## Looking through crystals that contain lutetium for a wanted minimum direct gap

Aim: among 10 crystals that contain lutetium, find one with a minimum direct gap of 1.77 eV (tolerance 0.10 eV). Each candidate is calculated in turn with r2SCAN, using GPAW 26.7.0.

Known mean atomic mass for all candidates:

| candidate | structure | mean atomic mass (u) |
|---|---|---|
| LaLuY2O6 | Cm | 59 |
| Lu2ScAlO6 | I4/m | 52 |
| SrLuCuS3 | Cmcm | 70 |
| LuHfAlO5 | Amm2 | 58 |
| Lu2TaNbO8 | P2 | 63 |
| LuScB2S6 | R-3 | 43 |
| Ba2LuTaO6 | P4/mmm | 73 |
| Ba2LuNbO6 | Fm-3m | 64 |
| LuYSi2O7 | C2/m | 39 |
| LuAgO2 | R-3m | 79 |

Past results for crystals that contain lutetium: where the mean atomic mass is higher, the minimum direct gap is mostly smaller. Choosing candidates on that basis. First candidate: LuYSi2O7, minimum direct gap 5.37 eV. Going to a higher mean atomic mass because the value is too high: SrLuCuS3, mean atomic mass 70 u, result 1.75 eV. Match found: this is the crystal that was looked for. Search closed.